# Finding the share of Ni replaced by Li that gives NiH (rock salt) a chosen density

Calculations with PBE in VASP are used to find the share of Ni replaced by Li at which the density of NiH (rock salt) comes to 4.3 g/cm³, within 0.3 g/cm³. The choice is limited to 0, 25, 50 and 100 %, since these are the only settings at which runs can be made.

The search starts at 25 %, with a result of 6.1 g/cm³. With the result too high and only one point so far, a second run at 50 % is needed. It yields 4.4 g/cm³. The target, 4.3 g/cm³, is reached within the tolerance, so the search ends.